Aim: to find which of 12 crystals of space group C2/m that contain oxygen has a density of 7.06 g/cm³, within 0.08 g/cm³. The density is calculated with WC in SIESTA, one candidate at a time. Already available for all candidates is the mean atomic mass, tabulated below.

```json
[
  {"candidate": "ScAlGa2O6", "mean atomic mass (u)": 30.7},
  {"candidate": "Y2HfTiO7", "mean atomic mass (u)": 46.9},
  {"candidate": "Cd2Ag3BiO6", "mean atomic mass (u)": 71.1},
  {"candidate": "Ga2InCu3O6", "mean atomic mass (u)": 45.1},
  {"candidate": "Ba2LaVO6", "mean atomic mass (u)": 56.1},
  {"candidate": "NaSc2AgO4", "mean atomic mass (u)": 35.6},
  {"candidate": "LuScO3", "mean atomic mass (u)": 53.6},
  {"candidate": "MnCuO2", "mean atomic mass (u)": 37.6},
  {"candidate": "Ba4HfSnO8", "mean atomic mass (u)": 69.6},
  {"candidate": "Ba2LaSbO6", "mean atomic mass (u)": 63.1},
  {"candidate": "SiSn3O8", "mean atomic mass (u)": 42.7},
  {"candidate": "Ga2O3", "mean atomic mass (u)": 37.5}
]
```

Within crystals of space group C2/m that contain oxygen, the mean atomic mass and the density have so far tended to rise together, those with a higher mean atomic mass mostly having a higher density. This informs the selection.

1. First to be calculated is NaSc2AgO4, with 4.93 g/cm³.
2. Below target. Next: Cd2Ag3BiO6, higher mean atomic mass (71.1 u). Result: 7.42 g/cm³.
3. The last two results, taken on a straight line, point to a mean atomic mass of about 66.0 u. The next candidate is therefore Ba2LaSbO6 (63.1 u), giving 6.48 g/cm³.
4. Estimate (straight line through the last two results): mean atomic mass about 68.0 u. Nearest remaining: Ba4HfSnO8 (69.6 u). Result: 7.04 g/cm³.

That identifies the crystal in question, and the search stops here.